### The biaxial strain in the (0001) plane at which MoN (P6_3/mmc) reaches the wanted volume per atom

Our aim was to tune the biaxial strain in the (0001) plane until the volume per atom of MoN (P6_3/mmc) came within 0.02 Å³ of 10.13 Å³. All runs were done in SIESTA 5.4.2 with PBEsol. Only the settings -1, 0, +1 and +2 % were possible for the runs.

We started at 0 % and got 9.86 Å³. So far the value is too low. We know that stretching a crystal usually gives it more volume, so the next step was +2 %, which gave 10.14 Å³. This is close enough to 10.13 Å³, and we are done after two runs.